Finding the biaxial strain in the (100) plane that gives AlGaIn2N4 (Cm) a chosen volume per atom

Using PBEsol in VASP, we look for the biaxial strain in the (100) plane that brings the volume per atom of AlGaIn2N4 (Cm) to 13.15 Å³, within 0.02 Å³. We treat the settings as a discrete list: -1, -0.5, 0, +0.5 and +1 %. A run at any value outside this list is not possible.

We start with 0 % and obtain 13.06 Å³. So far the result is too low. We know that stretching a crystal usually gives it more volume. This points us to +1 %, and the run there gives 13.24 Å³. If we draw a straight line through the last two results, it hits the target near +0.50 %. At +0.5 %, the nearest setting, we obtain 13.15 Å³. With this value inside the tolerance, the search is complete after three runs.